**Tuning RbTe2Se6 (R-3m) to a chosen volume per atom by varying the pressure**

For RbTe2Se6 (R-3m), we look for the pressure at which the volume per atom comes to 31.8 Å³ within 0.2 Å³. All runs use r2SCAN and are done in VASP 6.6.1. Runs can be done at 0, 1, 2 and 3 GPa, but not at any setting in between or beyond.

A first calculation at 2 GPa yields 32.7 Å³. The current result is too high. Given that pressure lowers the volume per atom, the setting 3 GPa is the sensible next step, and it yields 31.8 Å³. This lies within the tolerance, and we stop here after two runs.